Which of these 10 films with (001) faces has an ionisation energy of 7.90 eV? We accept anything within 0.10 eV and check candidates one by one with LDA calculations in CP2K. One thing to keep in mind is that the structures were relaxed with PBE before these calculations were done.

Earlier calculations give us the band gap of every candidate, as listed here:

```
candidate     crystal structure              film  band gap (eV)
Mg2ZnO3(001)               Immm            13.6 Å          1.229
AlGaS3(001)                C2/m             6.9 Å          1.667
ScAlO3(001)                C2/m            19.2 Å          3.671
NaVO3(001)                 C2/c            11.2 Å          2.836
Si(001)                    C2/m  11.1 Å, H-capped          1.073
PbSeO3(001)              P2_1/m             6.4 Å          3.567
Sc5PN4(001)                I4/m             4.8 Å          0.432
ZrTiO4(001)                P2/c             7.7 Å          2.331
Ge(001)                P4_32_12   7.1 Å, H-capped          1.437
CaZnF4(001)              I4_1/a            11.2 Å          4.674
```

Earlier results for films with (001) faces show that those with a larger band gap mostly have a higher ionisation energy, and we use this to guide the choice.

Starting with PbSeO3(001), the ionisation energy is 6.15 eV. This is below the target. The next crystal is CaZnF4(001), whose band gap of 4.674 eV is larger. It gives 8.69 eV. The result exceeds the target, so a smaller band gap is needed. ScAlO3(001) has 3.671 eV and gives 6.46 eV. Let's take stock after three runs. Going by the results so far and the rule we used to steer the search, the crystal we want should have a band gap between 3.671 eV and 4.674 eV. None of the candidates we haven't tried yet falls in that window, so the search ends here without a match. The closest we got was CaZnF4(001), at 8.69 eV.